The aim was a volume per atom of 13.37 Å³ for Mg2InTlH6 (P4/mmm), to within 0.03 Å³, by adjusting the biaxial strain in the (100) plane. The calculations used PET-OMat-S in UPET. No settings other than 0, +1.2, +2.4 and +3.6 % can be used for the runs.

At 0 %, the calculation gives 12.98 Å³. Because stretching a crystal usually gives it more volume, and the current value is too low, the appropriate next step is +2.4 %. The run there gives 13.37 Å³. That is close enough to the target of 13.37 Å³, and the search concludes after two runs.